The task was to find the pressure that brought the density of Co3NiSi8 (Pm-3m) to 5.15 g/cm³, within 0.02 g/cm³. Each run was a PBE calculation done in VASP. We restricted ourselves to 0, 4, 8, 12 and 16 GPa, because no calculations could be carried out at any other setting.

Our first run was at 4 GPa. It gave 5.04 g/cm³. At this point the value was too low. We knew that pressure raises the density, so we chose 12 GPa as the next setting, on the side that this pointed to. It gave 5.24 g/cm³.

Using a linear estimate from the last two runs, we expected the target at about 8.4 GPa. The run at 8 GPa, the nearest available setting, gave 5.15 g/cm³. The value lay within the tolerance, and the search was complete after three runs.

For reference, every run from the steps above is collected here in the order it was carried out.

```
pressure (GPa)  density (g/cm³)
4                          5.04
12                         5.24
8                          5.15
```